### Selection of a crystal with a target volume per atom from crystals of space group Amm2

A volume per atom of 28.696 Å³, within 0.600 Å³, was sought among 10 crystals of space group Amm2 by calculating one candidate at a time with SevenNet-0 in SevenNet.

For all candidates, the mean atomic mass is known in advance, as listed below.

| candidate | mean atomic mass (u) |
|---|---|
| SrTiO3 | 37 |
| La2IrSn4 | 135 |
| KYHf2O6 | 58 |
| Ga3InP4 | 56 |
| In4As3P | 89 |
| Al2GaBP3N | 30 |
| Ga3InAs4 | 78 |
| Ga3InN4 | 48 |
| LiLaTi2O6 | 34 |
| TaVN2 | 65 |

In the search, use was made of the tendency, seen in earlier results for crystals of space group Amm2, of a higher mean atomic mass to go mostly with a larger volume per atom.

1. First, Al2GaBP3N was calculated, yielding a volume per atom of 15.907 Å³.
2. Too low a result led to the choice of a crystal with a higher mean atomic mass, namely In4As3P (89 u), which yielded 28.680 Å³.

This crystal was therefore identified as the one sought, after two runs.